This search covers 12 crystals of two elements. The target volume per atom is 26.39 Å³, within 0.60 Å³. Candidates are calculated one after the other with SevenNet-l3i5+D3(BJ) in SevenNet 0.13.0.

The mean atomic mass is already known for each candidate:

| candidate | structure | mean atomic mass (u) |
|---|---|---|
| S3Cl2 | P2_1/c | 33.42 |
| InS | P-6m2 | 73.44 |
| ZnS | wurtzite | 48.72 |
| SiSe2 | C222_1 | 62.01 |
| HfSe2 | Pca2_1 | 112.14 |
| InS | R3m | 73.44 |
| HfCl4 | P2/c | 64.06 |
| BeSe | wurtzite | 43.99 |
| Si3N4 | Fd-3m | 20.04 |
| RuSe2 | Pnnm | 86.34 |
| InSe | R3m | 96.90 |
| BeS | zinc blende | 20.54 |

For crystals of two elements, earlier results link mean atomic mass and volume per atom. A higher mean atomic mass mostly comes with a larger volume per atom. The choice below follows this. BeS is calculated first. The volume per atom is 13.94 Å³. The last result is too low, so the search moves to a higher mean atomic mass. InS (P-6m2) (73.44 u) gives 26.72 Å³. The result is within the tolerance. This crystal is the answer. The search took two runs.